### Choosing from films that contain silicon by ionisation energy

The target is an ionisation energy of 5.336 eV, within 0.070 eV, among 8 films that contain silicon. Each candidate's ionisation energy is calculated in turn with r2SCAN+D3(BJ) in GPAW. These values rest on structures relaxed with PBEsol.

The band gap for each candidate, from earlier calculations:

```
candidate	crystal structure	film	band gap (eV)
BeSiP2(11-20)	R3m	10.8 Å	0.360
SrSi2(11-20)	R-3m	5.8 Å	0.186
GeSiC2(11-20)	R3m	9.5 Å, H-capped	2.500
SiC(110)	zinc blende	13.9 Å, H-capped	2.064
Si3N4(0001)	P6_3/m	5.8 Å	2.842
SiGeSn2(11-20)	R3m	4.3 Å, H-capped	2.024
Si2Sn(11-20)	P3m1	8.2 Å, H-capped	1.412
SiGeO4(100)	P2_1	4.4 Å	4.991
```

The choice of candidates rests on earlier results for films that contain silicon: those with a larger band gap mostly have a higher ionisation energy. For SiGeO4(100), the first candidate, the result is 8.751 eV. The result is above the target, so I took SiGeSn2(11-20), with a smaller band gap of 2.024 eV. It gives 5.072 eV. The linear estimate from the last two results is a band gap of about 2.237 eV. The closest remaining candidate is SiC(110), at 2.064 eV, giving 5.289 eV. So the answer is SiC(110): its value of 5.289 eV is close enough to 5.336 eV.